### On the biaxial strain in the (110) plane required for a chosen density in ZrNbSi2O8 (I-4m2)

At which biaxial strain in the (110) plane does the density of ZrNbSi2O8 (I-4m2) reach 4.87 g/cm³, within 0.01 g/cm³? Calculations with PET-OMAD-S in UPET are used to find out. No setting other than -3, -1.5, 0, +1.5 and +3 % is available for a run.

Run one is made at 0 % and gives 4.76 g/cm³.

It is established that stretching a crystal usually lowers its density. With the value so far too low, the search continues at −3 %. The result is 4.87 g/cm³. The target was 4.87 g/cm³. This result is within the tolerance, so no further run is needed.